### A screen of crystals of space group I-4m2 by shear modulus

The question here is which of 11 crystals of space group I-4m2 reaches a shear modulus of 52.25 GPa, give or take 6.00 GPa. We calculated the shear modulus one candidate at a time, using PBEsol in the unnamed plane-wave code.

The table below lists the mean nearest-neighbour distance of each candidate, taken from earlier calculations.

\begin{tabular}{lr}
\hline
candidate & mean nearest-neighbour distance (Å) \\
\hline
In5Bi2P3 & 2.64 \\
Zr2HfNbN4 & 2.24 \\
AlGa2As3 & 2.45 \\
TiMoN & 2.06 \\
Si4GeC5 & 1.90 \\
ZrHfS4 & 2.51 \\
Cd3Hg2SeS4 & 2.54 \\
InCuAg2 & 2.84 \\
Hf2TiSiO8 & 1.78 \\
SrCuAgGe2 & 2.68 \\
ZrHf2TiN4 & 2.21 \\
\hline
\end{tabular}

Previous results for crystals of space group I-4m2 suggest that the mean nearest-neighbour distance and the shear modulus tend to move in opposite directions: a larger mean nearest-neighbour distance mostly means a lower shear modulus. We let this guide our choice.

1. We started with In5Bi2P3, which gives 20.78 GPa.
2. The result is too low. AlGa2As3, with a mean nearest-neighbour distance of 2.45 Å, is a candidate with a smaller mean nearest-neighbour distance, and it gives 41.86 GPa.
3. The linear estimate from the last two results is a mean nearest-neighbour distance of about 2.36 Å. We chose Zr2HfNbN4, the nearest of those left at 2.24 Å, and got 162.25 GPa.

So the search stops here. To reach the target of 52.25 GPa, the mean nearest-neighbour distance would need to lie between 2.24 Å and 2.45 Å, judging from our results and the rule behind the search. None of the untried candidates has a mean nearest-neighbour distance in that window. The nearest result came from AlGa2As3, at 41.86 GPa.